The question is which of 12 crystals that contain platinum has a longitudinal speed of sound of 4.812 km/s to within 0.050 km/s. The longitudinal speed of sound is obtained candidate by candidate from MACE-MPA-0 calculations in MACE. For each candidate, the mean atomic mass is known in advance, as the following table shows.

| candidate | structure | mean atomic mass (u) |
|---|---|---|
| Pd3PtSi4 | Amm2 | 78 |
| LiInPt2 | P4/mmm | 128 |
| PtIrW6 | P4/mmm | 186 |
| MnCoPdPt | Pmm2 | 104 |
| HgPt3O6 | Cmmm | 88 |
| CoCu2Pt | P2/m | 95 |
| Zr2ZnPt | P4mm | 111 |
| Fe3NiCuPt | Pm | 81 |
| NiPtRh6 | P-6m2 | 109 |
| LiCuPt2O6 | R32 | 56 |
| Pt5IrSiGe2 | Pm | 149 |
| AlPt3 | Cu3Au type | 153 |

To decide which candidate to try, we rely on earlier results for crystals that contain platinum, in which those with a higher mean atomic mass mostly have a lower longitudinal speed of sound.

The first candidate is AlPt3, whose longitudinal speed of sound comes out at 4.551 km/s. The result is too low, so we pick LiInPt2, which has a lower mean atomic mass of 128 u. Its calculation gives 3.852 km/s. With LiInPt2, the value moved away from the target instead of towards it, which shows that the mean atomic mass is not the only factor. We continue the search. Since the result is below the target, we turn to a crystal with a lower mean atomic mass, namely LiCuPt2O6 (56 u). It gives 5.036 km/s. Taking the last two results as points on a straight line places the target at a mean atomic mass near 70 u. With 78 u, Pd3PtSi4 is the nearest remaining candidate. It gives 5.146 km/s. Contrary to the rule of thumb, Pd3PtSi4 takes us further from the target. The mean atomic mass evidently does not decide everything, and we go on from here. Since the result is above the target, we turn to a crystal with a higher mean atomic mass, namely MnCoPdPt (104 u). It gives 4.822 km/s. This is the crystal we were looking for, so the search ends here after five runs.